Problem: at which biaxial strain in the (001) plane does the in-plane stress of CsCaF3 (cubic perovskite) reach 0.9 GPa, within 0.2 GPa? I answer this with MACE-MPA-0+D3(BJ) calculations in MACE. Only the following settings can be computed: -2, -1, +1 and +2 %.

The first run, at +2 %, gives 1.9 GPa.

The result is too high. I know that more stretching needs more tensile stress, so the next setting is −1 %. It gives −1.1 GPa.

A linear estimate from the last two runs puts the target at about +1.0 %. I use the nearest setting, +1 %, and obtain 1.0 GPa.

The result lies within the tolerance, and I end the search.